At which biaxial strain in the (0001) plane does Si3Ge (P3m1) have a minimum direct gap of 0.88 eV, within 0.03 eV? To be answered by r2SCAN calculations in VASP. Runs are available only at -1.6, -0.8, 0, +0.8 and +1.6 %.

The first calculation, at 0 %, gives 1.01 eV. High by more than the tolerance. Second point at -1.6 %: 1.25 eV. Estimate by straight line: +0.87 %. Next run at +0.8 %: 0.88 eV. That meets the tolerance. No further runs needed.